At what biaxial strain in the (0001) plane does MgCdTe2 (P3m1) reach a density of 4.80 g/cm³, within 0.01 g/cm³? I addressed this with a series of PET-MAD-S 1.6 calculations in UPET 0.3.1. Calculations can be carried out only at the following settings: -1.5, -0.75, 0, +0.75 and +1.5 %.

The first run, at 0 %, gave 4.72 g/cm³. The value obtained so far was too low. Since stretching a crystal usually lowers its density, I chose −0.75 % as the next setting, which gave 4.76 g/cm³. From a linear estimate through the last two points, the target should lie at roughly −1.50 %. I chose −1.5 % as the nearest available setting, which gave 4.80 g/cm³. With this value inside the tolerance, I stopped the search after three runs in total.

All runs described above are collected below in the order in which they were made.

| strain (%) | density (g/cm³) |
|---|---|
| 0 | 4.72 |
| −0.75 | 4.76 |
| −1.5 | 4.80 |